Matching a set minimum direct gap within crystals that contain selenium

We look among 15 crystals that contain selenium for one whose minimum direct gap is 0.664 eV, to within 0.030 eV. Each candidate is calculated separately with revPBE+D3(BJ) in VASP 6.6.1. The geometries come from an earlier relaxation with PBE+D3(BJ), not from the method used for the values.

The mean atomic mass is known for all candidates. Here it is:

| candidate | mean atomic mass (u) |
|---|---|
| Ga3Te2Se (C2/m) | 91 |
| As2Se3 (C2/m) | 77 |
| Ga2SeS (P-6m2) | 63 |
| BiSb3Te3Se3 (Pm) | 119 |
| CdSbSe3 (C2/m) | 94 |
| GaSe (P-6m2) | 74 |
| Ga2TeSe (P3m1) | 87 |
| ZnSnSe2 (R3m) | 86 |
| Bi2TeSeS (R3m) | 131 |
| Al4Se3S3 (P2/m) | 44 |
| SiSnSe2S2 (Pm) | 61 |
| Bi4SeS5 (Pm) | 108 |
| GaIn3Se4 (P3m1) | 91 |
| Ga2TeSe (R3m) | 87 |
| GaIn3Se2S2 (P3m1) | 80 |

Earlier results on crystals that contain selenium link the two properties. Where the mean atomic mass is higher, the minimum direct gap is mostly smaller, and this guides which candidate to try.

First candidate: GaIn3Se4. Its minimum direct gap comes out at 0.438 eV. The value falls short. A lower mean atomic mass should help, so As2Se3, at 77 u. It gives 0.648 eV. That settles it. This crystal is the one looked for.